## Finding the right share of In replaced by Ga for a chosen formation energy in In2O3 (R-3c)

We want the share of In replaced by Ga at which In2O3 (R-3c) has a formation energy of -1.79 eV/atom, to within 0.02 eV/atom, and we find it with PBEsol calculations in VASP. The choice is limited to the settings that can actually be calculated, namely 0, 25, 50, 75 and 100 %.

To begin with, a run at 100 % gives -1.96 eV/atom. The opening run sat at one end of the range of settings, and its value was too low. With only one direction left to explore, we move to 75 %, which produces -1.86 eV/atom.

Drawing a straight line through the last two results puts the target near 57 %. We take 50 %, the closest setting on offer, and get -1.79 eV/atom. That is within the tolerance, so the search ends here after three runs.